Biaxial strain in the (0001) plane required for a target Fermi velocity in NbN (NiAs type)

The question was at which biaxial strain in the (0001) plane the Fermi velocity of NbN (NiAs type) reached 4.741 ×10⁵ m/s, within 0.006 ×10⁵ m/s. It was answered with PBEsol calculations in CP2K 2026.2. Runs were available for 0, +1, +2 and +3 %, and only for these.

At 0 %, the starting point, the result was 4.697 ×10⁵ m/s. The first run used a setting at one end of the range and gave a value that was too low. The search therefore moved to the only side left and tried +2 %, which gave 4.769 ×10⁵ m/s. The straight line through the last two points crossed the target at about +1.2 %. At +1 %, the nearest setting, the result was 4.745 ×10⁵ m/s. With this the target of 4.741 ×10⁵ m/s was met within the tolerance, and the search stopped.